# Matching a target shear modulus across crystals that contain aluminium

Which of 11 crystals that contain aluminium reaches a shear modulus of 64 GPa, within 4 GPa? We answer this with r2SCAN in VASP, calculating one candidate at a time.

The table below shows the formation energy of each candidate, as found in earlier calculations.

```
candidate             formation energy (eV/atom)
Sc4AlN5 (I4/m)                           -1.9833
LuAl2 (cubic Laves)                      -0.5513
AlCdAsSe (R3m)                           -0.6784
AlCuSe2 (I-42d)                          -0.7610
Sc3AlC (Pm-3m)                           -0.7271
Ga3AlN4 (Cm)                             -0.9282
Al2Au (antifluorite)                     -0.4930
Al3GaSb4 (P-43m)                         -0.2471
AlIn2AsP2 (P3m1)                         -0.4567
Al3SbAsP (Cm)                            -0.4907
AlCuTe2 (I-42d)                          -0.4307
```

In earlier results, crystals that contain aluminium whose formation energy is higher mostly show a shear modulus that is lower. The choice of candidates relies on this. For Sc3AlC, the first candidate, the calculation yields 90 GPa. Too high, so we choose AlCuTe2, whose formation energy is higher at -0.4307 eV/atom. Its result is 27 GPa. From a straight line through the last two points, the target lies at a formation energy near -0.6048 eV/atom. The nearest remaining crystal, LuAl2 at -0.5513 eV/atom, returns 72 GPa. The last two results, joined by a straight line, point to a formation energy of about -0.5299 eV/atom. Of the candidates left, Al2Au lies closest with -0.4930 eV/atom. It gives 46 GPa. The search ends without a match. The results so far and the rule that guides the search indicate that the wanted crystal should have a formation energy between -0.5513 eV/atom and -0.4930 eV/atom, but no untried candidate falls in that range. The closest result is that of LuAl2, at 72 GPa.